This search looks for the biaxial strain in the (0001) plane that brings the maximum zone-centre phonon frequency without LO shift of CdHgS2 (P3m1) to 286.4 cm⁻¹ within 0.5 cm⁻¹. All runs use PET-OMAD-S in UPET 0.3.1. Runs are possible at -0.75, 0, +0.75 and +1.5 % only, so the answer has to be one of these settings.

Starting at +1.5 %, the calculation gives 283.6 cm⁻¹. A value below the target came from the very first run, which used an extreme setting. Only the settings on the opposite side are left, and +0.75 % is tried next, giving 286.3 cm⁻¹. This is within the tolerance, and the search ends after two runs.